Selecting among crystals of space group P2_1/c by maximum zone-centre phonon frequency without LO shift

The runs below search 13 crystals of space group P2_1/c for one with a maximum zone-centre phonon frequency without LO shift of 788 cm⁻¹, within 10 cm⁻¹. Candidates are taken in turn, and each is calculated with MACE-MPA-0 in MACE. The following table lists the candidates together with their mean atomic masses, which were available beforehand.

```
candidate  mean atomic mass (u)
HfVO4                        49
Ni2SiGe                      55
TaIrO4                       73
YScAl2O6                     28
VWO4                         50
TaRuO4                       58
La2MgZrO6                    49
CaLa2NbO6                    51
BaLa2ZrO6                    60
TaSbO                       106
ScAl2InO6                    31
TaSeN                        91
HfZn2SnO6                    52
```

The choice of candidates followed a trend seen in earlier results for crystals of space group P2_1/c, where a higher mean atomic mass mostly comes with a lower maximum zone-centre phonon frequency without LO shift.

The first candidate is TaIrO4, which gives 678 cm⁻¹. That result is too low, so the next candidate is a crystal with a lower mean atomic mass: HfZn2SnO6, whose mean atomic mass is 52 u. It gives 704 cm⁻¹. Since the value lies below the target, the search moves to a lower mean atomic mass and takes ScAl2InO6 (31 u), which yields 756 cm⁻¹. To bring the value up, the search turns to YScAl2O6, which has a lower mean atomic mass of 28 u. Its result is 792 cm⁻¹. With this the search ended, since this crystal meets the target of 788 cm⁻¹, after four runs in total.